## Finding the strain along [11-20] under uniaxial stress that gives Ga2In2Se3S (P3m1) the wanted band gap

The goal is a band gap of 1.042 eV for Ga2In2Se3S (P3m1), within 0.010 eV. We vary the strain along [11-20] under uniaxial stress and calculate each setting with r2SCAN+D4 in VASP. The crystal structures used here are relaxed beforehand with PBE+D3(BJ). We can run the calculations only at -3, -2, -1 and 0 %.

Our first run uses 0 % and returns 0.831 eV. We begin at the edge of the range and get a value that is too low. This leaves one direction open, so we continue with -2 % and obtain 0.972 eV. A straight line through the last two runs reaches the target at about -3.0 %. The nearest available setting is -3 %, which gives 1.041 eV. This lies within the tolerance, so the search stops here after three runs.